**Tuning the density of Te6H2C7 (P-1) through the biaxial strain in the (100) plane**

Calculations with the unnamed code, using rVV10, are employed to determine the biaxial strain in the (100) plane at which the density of Te6H2C7 (P-1) equals 4.481 g/cm³ to within 0.005 g/cm³. Calculations are, however, available only at -1, -0.5, 0, +0.5 and +1 %, so the answer must be drawn from these settings alone.

Starting at 0 %, one obtains 4.498 g/cm³. Because stretching a crystal usually lowers its density, a value that is too high indicates which side of the range to explore. The next run, at +0.5 %, yields 4.478 g/cm³. With the target met to within the tolerance, nothing further is required.